Which of 15 crystals that contain oxygen has a band gap of 4.2 eV, within 0.2 eV? The band gap is calculated with LDA in GPAW, one candidate at a time.

Previous calculations provide the mean nearest-neighbour distance for all candidates:

\begin{tabular}{lr}
\hline
candidate & mean nearest-neighbour distance (Å) \\
\hline
Ba2HfSi2O8 (P4bm) & 1.819 \\
ScFeAsO (P4/nmm) & 2.168 \\
TiSiO4 (F-43m) & 1.650 \\
BeWO4 (F-43m) & 1.628 \\
NaInO2 (R-3m) & 2.235 \\
GaInO3 (R-3) & 1.988 \\
Li2O (rutile) & 1.882 \\
AlGaO3 (R3m) & 1.877 \\
ZrGe2SnO6 (P4/mmm) & 2.150 \\
ScTaGe2O6 (Fm-3m) & 2.117 \\
TiSi2O6 (C2) & 1.643 \\
ZnO (zinc blende) & 1.939 \\
LaYSc2O6 (P-3m1) & 2.079 \\
Ba2ScTaO6 (Fm-3m) & 2.168 \\
BeSO4 (I-4) & 1.496 \\
\hline
\end{tabular}

Previous results for crystals that contain oxygen suggest a link: a larger mean nearest-neighbour distance mostly comes with a smaller band gap. The choice of candidates follows this.

1. For a start, ZrGe2SnO6 is taken. Its band gap is 1.4 eV.
2. That is too low, so the next candidate has a smaller mean nearest-neighbour distance: Ba2HfSi2O8, with 1.819 Å. It gives 4.3 eV.

That settles it: this is the crystal that was looked for.